At which strain along [0001] under uniaxial stress does Co3Rh (P-6m2) have a volume per atom of 11.545 Å³, within 0.010 Å³? This is determined with PBEsol calculations in VASP 6.6.1. Permitted settings for the runs are 0, +1.2, +2.4 and +3.6 %. Intermediate values are not available.

A first calculation at 0 % yields 11.307 Å³. The value is too low. Since stretching a crystal usually gives it more volume, the next run uses +2.4 %, which gives 11.461 Å³.

A linear estimate from the last two runs puts the target at about +3.7 %. The run at +3.6 %, the closest setting, gives 11.545 Å³. With this result inside the tolerance, the search ends. It took three runs.